**Adjusting biaxial strain in the (001) plane to reach a target minimum direct gap for AlGa3AsP3 (Cm)**

Goal: a minimum direct gap of 1.07 eV for AlGa3AsP3 (Cm), within 0.02 eV, by adjusting the biaxial strain in the (001) plane. All runs use PBE in VASP 6.6.1. In this workflow I am limited to the settings 0, +1, +2 and +3 %.

The first run, at +1 %, gives 1.21 eV.

That is too high, and one run does not tell me which way to go, so I make a second run at +3 %. It gives 0.93 eV.

From the last two runs, a linear estimate gives roughly +2.0 %. I use +2 %, as close as the settings allow, and get 1.07 eV.

The value is within the tolerance, which completes the search in three runs.